Calculations with PBE in VASP are used to identify which of 9 lead-doped crystals has a change in volume per atom of 1.1 %, to within 0.2 %. They are done one candidate at a time.

Values of the distance to the site's neighbours from earlier calculations are available for all candidates and are listed below.

| candidate | crystal structure | defect | mean distance to neighbours (Å) |
|---|---|---|---|
| CrNiAs | P-62m | Pb-doped, cell of 27 atoms | 2.6318 |
| Tl6BiSb5 | P-4m2 | Pb-doped, cell of 24 atoms | 2.9995 |
| Cu2ZnSnS4 | I-4 | Pb-doped, cell of 32 atoms | 2.7806 |
| ZnAl2O4 | spinel | Pb-doped, cell of 28 atoms | 2.2728 |
| Ta2Ag2Te3S3 | Amm2 | Pb-doped, cell of 30 atoms | 2.8228 |
| Ta2Al5Ag | P4/mmm | Pb-doped, cell of 32 atoms | 2.9215 |
| ScBiTeO2 | I4mm | Pb-doped, cell of 25 atoms | 2.4901 |
| TaNb2CN2 | P3m1 | Pb-doped, cell of 24 atoms | 2.4797 |
| Cu3Ag3N2 | P-4m2 | Pb-doped, cell of 32 atoms | 2.6654 |

For lead-doped crystals, earlier results indicate that a larger distance to the site's neighbours mostly goes with a smaller change in volume per atom, and the choice of candidates is guided by this.

The calculation for Pb-doped ScBiTeO2, the first candidate, yields 1.9 %.

Since the value lies above the target, Pb-doped CrNiAs follows, with its larger distance to the site's neighbours of 2.6318 Å. It yields 3.5 %.

For Pb-doped CrNiAs, the value moved away from the target, contrary to the rule of thumb. Evidently the distance to the site's neighbours does not decide the outcome alone, and the search goes on. Since the value lies above the target, Pb-doped Ta2Al5Ag follows, with its larger distance to the site's neighbours of 2.9215 Å. It yields 1.1 %.

This crystal is therefore the one that was sought, and the search ends here.